This search looks for the pressure that brings the lattice parameter c of Al2BN3 (P3m1) to 7.142 Å. A deviation of up to 0.005 Å is accepted. All runs use WC in SIESTA. Runs were possible only at the settings 0, 3, 6, 9 and 12 GPa.

The first run, at 6 GPa, gives 7.168 Å. The result so far is too high. It is known that pressure usually shortens the lattice parameters. The next run therefore uses 9 GPa. It gives 7.145 Å. The tolerance is met, and the search stops after two runs.